Problem: at which biaxial strain in the (11-20) plane does the volume per atom of Al2FeCoAs2 (R-3m) reach 15.21 Å³, within 0.03 Å³? We answer this with MACE-MPA-0 calculations in MACE. Calculations are available only at the following settings: -2, -1, 0, +1 and +2 %.

Starting at -2 %, the calculation yields 14.73 Å³. Recall that stretching a crystal usually gives it more volume. The value so far being too low, the next run takes 0 %, and the result is 15.06 Å³.

Fitting a straight line to the last two results puts the target at roughly +0.9 %. Running at +1 %, the nearest setting, gives 15.21 Å³. We have reached the target of 15.21 Å³ within the tolerance, so we stop.